Search among crystals with the zinc-blende structure for a specified lattice parameter a

For 11 crystals with the zinc-blende structure, the task is to find one whose lattice parameter a equals 5.289 Å within 0.080 Å, by calculating the lattice parameter a of single candidates in VASP 6.6.1 with PBEsol. Known values of the mean atomic mass for all candidates are given in the following table.

```
candidate	mean atomic mass (u)
InAs	95
GdS	95
RuSi	65
InSb	118
SnS	75
CuCl	49
InBi	162
InP	73
MoN	55
LiO	11
TaAs	128
```

In earlier results for crystals with the zinc-blende structure, the mean atomic mass and the lattice parameter a mostly rise together: a higher mean atomic mass goes with a larger lattice parameter a. This trend is used in selecting the next candidate.

A first calculation for InBi gave a lattice parameter a of 6.723 Å. To bring the value down, the search moved to a lower mean atomic mass: InAs, with 95 u, gave 6.091 Å. As the last result is too high, CuCl, with a lower mean atomic mass (49 u), was calculated next and gave 5.296 Å. The result lies within the tolerance, and the crystal is taken as the one that was looked for.